## Crystals that contain platinum: locating a crystal with a prescribed maximum atomic spin moment

To identify a crystal with a maximum atomic spin moment of 1.99 μB (tolerance 0.06 μB) among 12 crystals that contain platinum, PBEsol calculations were run in SIESTA for one candidate at a time. Before the properties were calculated, each structure had been relaxed at the PBE level. Earlier calculations had given the density of states near the Fermi level of every candidate. These values are collected in the following table.

```json
[
  {"candidate": "FeNi2Pt (P3m1)", "DOS within 0.2 eV of the Fermi level (states/eV per atom)": 1.219},
  {"candidate": "Fe2Pd3Pt3 (P4mm)", "DOS within 0.2 eV of the Fermi level (states/eV per atom)": 0.913},
  {"candidate": "MnNi2Pt (C2/m)", "DOS within 0.2 eV of the Fermi level (states/eV per atom)": 1.137},
  {"candidate": "CoNi2Pt (R3m)", "DOS within 0.2 eV of the Fermi level (states/eV per atom)": 1.312},
  {"candidate": "CoNiPt2 (Cmmm)", "DOS within 0.2 eV of the Fermi level (states/eV per atom)": 1.310},
  {"candidate": "CoPt (CsCl type)", "DOS within 0.2 eV of the Fermi level (states/eV per atom)": 1.730},
  {"candidate": "Fe2NiPt (Cmmm)", "DOS within 0.2 eV of the Fermi level (states/eV per atom)": 0.642},
  {"candidate": "Co3Pd2Pt2 (I4/mmm)", "DOS within 0.2 eV of the Fermi level (states/eV per atom)": 1.158},
  {"candidate": "NiCuAuPt (Pmm2)", "DOS within 0.2 eV of the Fermi level (states/eV per atom)": 1.091},
  {"candidate": "Fe2Cu3Pt2 (I4/mmm)", "DOS within 0.2 eV of the Fermi level (states/eV per atom)": 0.556},
  {"candidate": "MnFePdPt (Pmmm)", "DOS within 0.2 eV of the Fermi level (states/eV per atom)": 1.013},
  {"candidate": "MnFeNiPt (Pmmm)", "DOS within 0.2 eV of the Fermi level (states/eV per atom)": 1.028}
]
```

The choice was guided by earlier results for crystals that contain platinum, in which a higher density of states near the Fermi level mostly went with a smaller maximum atomic spin moment.

For MnNi2Pt, the first crystal calculated, the result was 3.36 μB.

The result was too high, so a crystal with a higher density of states near the Fermi level was chosen next: CoPt, with a density of states near the Fermi level of 1.730 states/eV per atom. It gave 1.95 μB.

This value agreed with the target of 1.99 μB within the tolerance, and the crystal was taken as the one sought.